Here 11 films that contain carbon are screened for an electron affinity of 1.7 eV, within 0.1 eV. The electron affinity of each candidate is computed separately with LAK in VASP. Before these calculations, all structures were relaxed with PBEsol. The band gap of each candidate is known from earlier calculations. The following table lists these values.

```
candidate               crystal structure                    film  band gap (eV)
Al4C3(11-20)                         R-3m                   8.3 Å            1.3
ZrSiC2(11-20)                         R3m                   9.9 Å            1.0
Rb3Sr3C3S2O7F3(11-20)                   –   8 Å, S at the surface            3.5
TiC(110)                      zinc blende                  14.9 Å            0.5
NaC(110)                         I4_1/acd                  11.9 Å            3.5
RbSrCO3F(11-20)                         –   8 Å, O at the surface            4.0
SrCO3(001)                           Pnma                   4.2 Å            4.4
Rb3Sr3Se2C3O7F3(11-20)                  –  8 Å, Se at the surface            3.0
Si5Ge2C3(100)                          C2                  15.3 Å            0.6
BaP2C(10-10)                         R-3m                   9.0 Å            1.1
SiC(110)                      zinc blende        20.0 Å, H-capped            2.4
```

Among films that contain carbon, a larger band gap mostly goes with a smaller electron affinity, as earlier results show. The search uses this to choose the next candidate. Beginning with SrCO3(001), the calculated electron affinity is 0.9 eV. A result that is too low calls for a smaller band gap. The candidate Rb3Sr3C3S2O7F3(11-20) has 3.5 eV. It yields 2.1 eV. A straight line through the last two points indicates a band gap of about 3.8 eV, and RbSrCO3F(11-20), whose band gap of 4.0 eV is the nearest among the rest, returns 1.6 eV. With this result, the target of 1.7 eV is met within the tolerance. The crystal sought has thus been found.